The strain along [001] under uniaxial stress needed for a chosen density in ZrHfTi2Si4 (Pm)

The question is at which strain along [001] under uniaxial stress the density of ZrHfTi2Si4 (Pm) reaches 6.138 g/cm³, within 0.006 g/cm³. We answer it with PBE calculations in VASP. Only -1.5, 0, +1.5 and +3 % are possible settings for a run here.

Run one, at +3 %: 6.019 g/cm³. We are too low at the moment. We know that stretching a crystal usually lowers its density. That points to +1.5 %, which gives 6.058 g/cm³.

A straight line through the last two runs reaches the target at about -1.6 %. The nearest available setting is -1.5 %, and it gives 6.137 g/cm³. This is close enough to 6.138 g/cm³, within the tolerance. The search ends after three runs.